Biaxial strain in the (11-20) plane as a handle on the strain normal to the plane of MnFe3 (R-3m)

So, for MnFe3 (R-3m), we're looking for the biaxial strain in the (11-20) plane where the strain normal to the plane comes out at -0.682 %, within 0.070 %. Each run is a PET-OMat-S calculation in UPET 0.3.1. The runs available to us cover -1, -0.5, +0.5 and +1 %, and nothing in between.

First we try -0.5 %, which gives 0.354 %. We are too high at this point. The physics helps here: a crystal that is stretched in a plane usually gets thinner across it. So we move to +0.5 %, and that gives -0.362 %. Drawing a straight line through these two points, the target falls at roughly +0.95 %. We go to +1 %, the closest setting we can use, and get -0.721 %. Here the result is inside the tolerance, and the search is done after three runs.

To keep track, the table below lists every run in the order we made them.

\begin{tabular}{lr}
\hline
strain (\%) & normal strain (\%) \\
\hline
-0.5 & 0.354 \\
0.5 & -0.362 \\
1 & -0.721 \\
\hline
\end{tabular}